The question was at which biaxial strain in the (0001) plane the volume per atom of GeTe (R3m) would be 25.626 Å³, with a tolerance of 0.050 Å³. It was answered by runs with PBEsol in GPAW. Calculations could be carried out only at -1.6, -0.8, 0, +0.8 and +1.6 %.

At +0.8 %, the starting point, the result was 26.269 Å³. The value so far was too high. Since stretching a crystal usually gives it more volume, the next run used −0.8 %, which gave 25.814 Å³. From the last two runs, a linear estimate placed the target at roughly −1.46 %. The nearest setting available was −1.6 %, which gave 25.591 Å³. The result lay within the tolerance around the target of 25.626 Å³, so no further run was made.